### Progress on a search of crystals that contain carbon by maximum zone-centre phonon frequency without LO shift

Using SevenNet-l3i5 in SevenNet, we calculate the maximum zone-centre phonon frequency without LO shift of 14 crystals that contain carbon one at a time until we find one at 730 cm⁻¹, within 10 cm⁻¹.

Earlier calculations already give the mean nearest-neighbour distance for every candidate. These values are collected here.

```
candidate    structure  mean nearest-neighbour distance (Å)
Ta2NbC3             P3                               2.1628
GaW3C            Pm-3m                               2.2550
HfAl4C4          P-3m1                               2.0436
Zr3Ti3In2C2       P4mm                               2.3479
TiTaWC3           Imm2                               2.1852
TaNb2C3           Amm2                               2.2776
HfVCN           P4/mmm                               2.1585
ZrC          rock salt                               2.3619
V2WCN2              Pm                               1.9485
ZrNbC2          P4/nmm                               2.2557
Ti3V3Si2C4        P3m1                               2.1553
InCuC2O6           R-3                               1.4850
TiTaVC3           P3m1                               2.1537
VTl2CS           P-6m2                               2.4112
```

A useful guide comes from earlier results for crystals that contain carbon: where the mean nearest-neighbour distance is larger, the maximum zone-centre phonon frequency without LO shift is mostly lower.

Our first calculation was for TaNb2C3. Its maximum zone-centre phonon frequency without LO shift is 500 cm⁻¹.

Since the value is too low, we picked V2WCN2, which has a smaller mean nearest-neighbour distance of 1.9485 Å. The result is 725 cm⁻¹.

With this value inside the tolerance, the search is complete and this crystal is the answer.